# Searching crystals that contain scandium for a chosen elastic constant C33

Which of 10 crystals that contain scandium has an elastic constant C33 of 155 GPa, within 10 GPa? We calculate the elastic constant C33 for one candidate at a time, with PET-OMat-S in UPET 0.3.1. We already have the formation energy for all candidates from earlier calculations. They are listed below.

| candidate | structure | formation energy (eV/atom) |
|---|---|---|
| Sc3In2N5 | I4/mmm | -1.0521 |
| YSc3In3N7 | I4mm | -0.9473 |
| Li2Sc2Sn | P4/mbm | -0.1950 |
| ScCuSe2 | I-42d | -0.9701 |
| Sc2TiS4Cl2 | I4/mmm | -1.5396 |
| Y2Sc4GaN7 | R3m | -1.5866 |
| KScTeS | R3m | -1.4761 |
| ScCrInC | P-6m2 | -0.2770 |
| ScZnSi | P-6m2 | -0.5069 |
| Sc7GaN8 | R-3m | -1.7211 |

For crystals that contain scandium, earlier results link formation energy and elastic constant C33. Where the formation energy is higher, the elastic constant C33 is mostly lower. This helps us pick candidates. We begin with KScTeS and obtain 67 GPa. The result is too low. A crystal with a lower formation energy should help. We choose Sc7GaN8, at -1.7211 eV/atom, and get 407 GPa. A linear estimate through the two most recent results gives a formation energy of about -1.5395 eV/atom. Of the candidates still available, Sc2TiS4Cl2 lies nearest at -1.5396 eV/atom, and its result is 87 GPa. Linear estimate puts the formation energy at about -1.5782 eV/atom, so Y2Sc4GaN7 (-1.5866 eV/atom) is next. It gives 370 GPa. No crystal was found. The wanted formation energy lies between -1.5866 eV/atom and -1.5396 eV/atom, judging by the results and the rule that guided the search. The untried candidates all fall outside this range. The closest was Sc2TiS4Cl2, with 87 GPa.